Searching crystals that contain zirconium for a target bulk modulus

We have 14 crystals that contain zirconium and want one whose bulk modulus is 145.6 GPa, give or take 5.0 GPa. We calculate the bulk modulus for one candidate after another with MACE-MPA-0+D3(BJ) in MACE.

Earlier calculations tell us the formation energy of all the candidates. Let us write them down.

| candidate | formation energy (eV/atom) |
|---|---|
| ZrTiZn2O6 (C2/m) | -2.579 |
| Ba2Sr2ZrHf3O12 (P-1) | -3.584 |
| ZrHf3Se2S6 (Cm) | -1.601 |
| Zr5SeS9 (P3m1) | -1.606 |
| Zr2GeSnO8 (I-42m) | -2.703 |
| ZrHf4S10 (C2/m) | -1.689 |
| Zr3GeO8 (C222) | -3.054 |
| BaSrZrPdO6 (F-43m) | -2.531 |
| BaSrZr2O6 (Cmcm) | -3.467 |
| Zr2Hf3S10 (C2/m) | -1.675 |
| ZrSn2Se3S3 (Cm) | -0.784 |
| ZrTiO4 (Pmc2_1) | -3.233 |
| ZrTiP2Cl2 (Pm) | -1.069 |
| ZrSi3Ge2O12 (P1) | -2.628 |

For crystals that contain zirconium, earlier results tell us something useful: when the formation energy is higher, the bulk modulus is mostly lower. So we let the formation energy steer the search.

1. We start with Ba2Sr2ZrHf3O12, and its bulk modulus comes out at 157.8 GPa.
2. Since we're above the target, we try ZrTiO4, with its higher formation energy of -3.233 eV/atom. It gives 43.3 GPa.
3. We take a linear estimate through the last two results: a formation energy of about -3.547 eV/atom. The best match left is BaSrZr2O6, at -3.467 eV/atom, which gives 150.5 GPa.

This crystal fits 145.6 GPa, and the search ends here after three runs.